**Screening of crystals that contain cadmium for formation energy**

The objective is to find, among 11 crystals that contain cadmium, a crystal whose formation energy is -1.39 eV/atom within 0.07 eV/atom. Each candidate is calculated separately with MACE-MPA-0 in MACE.

The following table summarises the mean nearest-neighbour distance of the candidates, taken from earlier calculations.

```json
[
  {"candidate": "CdAg2Sn", "structure": "P3m1", "mean nearest-neighbour distance (Å)": 2.954},
  {"candidate": "Mg2ZnCdS4", "structure": "Pm", "mean nearest-neighbour distance (Å)": 2.427},
  {"candidate": "Mg3CdSn2O8", "structure": "Imm2", "mean nearest-neighbour distance (Å)": 2.078},
  {"candidate": "Be4CdAu3", "structure": "R3", "mean nearest-neighbour distance (Å)": 2.464},
  {"candidate": "K4Zn3CdO6", "structure": "P1", "mean nearest-neighbour distance (Å)": 2.196},
  {"candidate": "Mn2CdReGe2", "structure": "Cccm", "mean nearest-neighbour distance (Å)": 2.576},
  {"candidate": "Cd3PbTe4", "structure": "Pm-3m", "mean nearest-neighbour distance (Å)": 3.129},
  {"candidate": "Mg2Cd3O5", "structure": "Cm", "mean nearest-neighbour distance (Å)": 2.061},
  {"candidate": "CdBiS2I", "structure": "C2/m", "mean nearest-neighbour distance (Å)": 2.687},
  {"candidate": "Mn2Cd2AsP", "structure": "P4mm", "mean nearest-neighbour distance (Å)": 2.512},
  {"candidate": "In2Cd3O6", "structure": "R3m", "mean nearest-neighbour distance (Å)": 2.195}
]
```

Earlier results for crystals that contain cadmium show that those with a larger mean nearest-neighbour distance mostly have a higher formation energy. This guides the choice of the next candidate. Starting with Mg3CdSn2O8, the calculation yields a formation energy of -2.19 eV/atom. To raise the result, the next crystal has a larger mean nearest-neighbour distance: Mg2ZnCdS4, at 2.427 Å. Its calculation gives -1.07 eV/atom. The result lies above the target, so K4Zn3CdO6 is taken next because of its smaller mean nearest-neighbour distance of 2.196 Å. It gives -1.42 eV/atom. This is the crystal in question, and no further candidates are examined.